For Co3Ni3Pt (R3m), the strain along [0001] under uniaxial stress is to be found at which the transverse strain equals 0.640 % within 0.060 %. To this end, a series of calculations is performed in LAMMPS with EAM. Runs were possible at -2, -1, +1 and +2 % only, and the discussion below is confined to these settings.

A first run is made at +1 %, yielding −0.257 %. At −1 %, the calculation gives 0.296 %. This setting was selected because the preceding value was too low and because a crystal that is stretched in one direction usually shrinks across it. Drawing a straight line through the two most recent results, the target would be met at approximately −2.2 %. The calculation is therefore made at −2 %, the nearest available setting, and gives 0.606 %. With this result, the target of 0.640 % is met within the tolerance, and the search concludes after three runs.